Which of the crystals of three elements has the desired minimum direct gap

The target is a minimum direct gap of 1.37 eV, with a tolerance of 0.08 eV, and the candidates are 9 crystals of three elements. Their minimum direct gap is calculated one by one with MS0 in VASP 6.6.1. All structures entering these calculations had previously been relaxed with r2SCAN+D3(BJ). Each candidate's mean atomic mass is known from the outset and is listed below.

| candidate | structure | mean atomic mass (u) |
|---|---|---|
| ZrHfS4 | P-3m1 | 66.3 |
| ZnH6C2 | P2_1/c | 10.6 |
| Te6H2C7 | P-1 | 56.8 |
| HfPtS4 | P-3m1 | 83.6 |
| ZnSi2H6 | P2_1/c | 14.2 |
| ZnGe2H6 | P2_1/c | 24.1 |
| HfSnS4 | P-3m1 | 70.9 |
| H2C7S6 | P-1 | 18.6 |
| H2Se6C7 | P-1 | 37.3 |

The choice was guided by a trend seen in earlier results for crystals of three elements, namely that a higher mean atomic mass mostly comes with a smaller minimum direct gap.

As a starting point, ZnSi2H6 is calculated, giving a minimum direct gap of 3.38 eV.

This is too high, so a crystal with a higher mean atomic mass is tried next: Te6H2C7, whose mean atomic mass is 56.8 u. It gives 0.67 eV.

By a linear estimate from the last two runs, the target lies at a mean atomic mass of about 45.8 u. The calculation for the nearest remaining candidate, H2Se6C7 with 37.3 u, gives 1.41 eV.

This value meets the target within the tolerance, so this crystal is the one being looked for.